Calculations with PBE in VASP are used to find the biaxial strain in the (001) plane at which the strain normal to the plane of SnPb4Se5 (I4/mmm) equals 0.19 % to within 0.04 %. The search is confined to -2, -1, +1 and +2 %, since runs are possible at these settings only.

A first run at -2 % gives a value of 0.40 %.

The result so far is too high, and a crystal that is stretched in a plane usually gets thinner across it. On that basis the search continues with -1 %, which returns 0.21 %.

This agrees with the target within tolerance, which ends the search.